Target volume per atom for GaMo3 (Pm-3n): search over pressure

Calculations with PET-OMAD-S in UPET 0.3.1 are used to determine the pressure at which the volume per atom of GaMo3 (Pm-3n) equals 14.655 Å³, within 0.020 Å³. Calculations are available only at the following settings: 0, 1.5, 3 and 4.5 GPa.

Starting at 0 GPa, the calculation returns 14.800 Å³.
It is known that pressure lowers the volume per atom. As the value was too high, the search moved to 1.5 GPa, and the result was 14.705 Å³.
Not far enough yet, though in the right direction. At 3 GPa, further along, the result is 14.613 Å³.
The target of 14.655 Å³ falls between the results for 1.5 GPa and 3 GPa, which are neighbouring settings. Both results miss it by more than the tolerance. The nearest is 3 GPa, which gives 14.613 Å³. On a straight line between the two, the target corresponds to roughly 2.3 GPa.